Using LDA in CP2K, we search for the strain along [100] under uniaxial stress at which the uniaxial stress of Ga2In2AsP3 (Pmm2) equals 1.12 GPa to within 0.20 GPa. We should keep in mind that runs are possible only at -2, -1, +1 and +2 %.

Our first run is made at +2 % and returns 2.06 GPa. So far the result is too high. Physics tells us that more stretching needs more tensile stress, and following that hint we move to -1 %, where the value comes out at -1.11 GPa. Fitting a straight line to the last two points, we expect the target at about +1.1 %, so the next run is at +1 %, the nearest available setting. It yields 1.06 GPa. Since this is within the tolerance of the target, the search ends at this point.